### SiGeSn2 (Pmm2): setting the in-plane stress by varying the biaxial strain in the (001) plane

The aim is to find the biaxial strain in the (001) plane that brings the in-plane stress of SiGeSn2 (Pmm2) to -1.5 GPa, with a tolerance of 0.1 GPa. Runs were done with GFN1-xTB in tblite. Apart from -2, -1, +1 and +2 %, no settings are accessible to the runs.

A first calculation was made at +1 %, giving 0.7 GPa. The value so far is too high. Since more stretching needs more tensile stress, the next run uses -2 %, which gives -1.5 GPa. The result is close enough to the target of -1.5 GPa, and two runs were needed in total.